Tuning the Fermi velocity of EuTe (rock salt) by biaxial strain in the (001) plane

Search for the biaxial strain in the (001) plane that brings the Fermi velocity of EuTe (rock salt) to 1.51 ×10⁵ m/s, within 0.01 ×10⁵ m/s, using PBE calculations in VASP. Calculations are limited to the settings -3, -2, -1 and 0 %.

At 0 % the result is 1.44 ×10⁵ m/s. A value below the target at the end of the range leaves only one direction open. The run with -1 % comes next and gives 1.47 ×10⁵ m/s. The last two runs, joined by a straight line, meet the target at roughly -2.3 %. Using -2 %, the nearest available, gives 1.51 ×10⁵ m/s. That meets the target of 1.51 ×10⁵ m/s within tolerance. No further runs needed.